## Looking through crystals of space group I-4 that contain oxygen for a crystal with a given lattice parameter a

The task is to find, among 10 crystals of space group I-4 that contain oxygen, a crystal with a lattice parameter a of 4.861 Å, within 0.040 Å. Each candidate is calculated in turn with LDA in VASP.

The table below gives the known mean atomic mass of each candidate.

| candidate | mean atomic mass (u) |
|---|---|
| Zr2SiGeO8 | 34 |
| Ca2WMoO8 | 41 |
| BeSeO4 | 25 |
| SrZrTiPbO6 | 53 |
| Hf2SiGeO8 | 49 |
| MgSO4 | 20 |
| YNbGe2O8 | 38 |
| BeSO4 | 18 |
| BeTeO4 | 33 |
| BaCaHfTiO6 | 50 |

Earlier results give us a hint for crystals of space group I-4 that contain oxygen. Those whose mean atomic mass is higher mostly have a lattice parameter a that is larger, so we pick candidates with that in mind. Our first calculation is for Ca2WMoO8, and it gives a lattice parameter a of 5.156 Å. That is too high, so the next candidate should have a lower mean atomic mass: BeTeO4, with 33 u. It gives 4.857 Å. With this result within the tolerance, we have found our crystal after two runs in total.